The aim is to find the biaxial strain in the (001) plane that gives Ag2PdSn (Pm) a strain normal to the plane of 2.765 %, to within 0.200 %. We run calculations with PBE in VASP to find it. Only the following settings are possible for the runs: -2, -1, +1 and +2 %.

We start at -1 %. The result is 1.305 %. It is known that a crystal that is stretched in a plane usually gets thinner across it. The current value is too low, so the next setting was -2 %. This run gave 2.799 %. This is within the tolerance of the target, so the search ends.